Question: at which strain along [111] under uniaxial stress does the volume per atom of Li2Se (antifluorite) reach 17.71 Å³, within 0.02 Å³? Calculations with PBEsol in ABINIT are used to answer it. Runs are possible only at the following settings: -2, -1, 0, +1 and +2 %.

The first run, at +2 %, gives 17.81 Å³. The current value is too high. Since stretching a crystal usually gives it more volume, the next run moves to +1 %, which gives 17.70 Å³.

The value is within the tolerance. The search ends. By interpolation, the value would equal 17.71 Å³ exactly at about +1.09 %.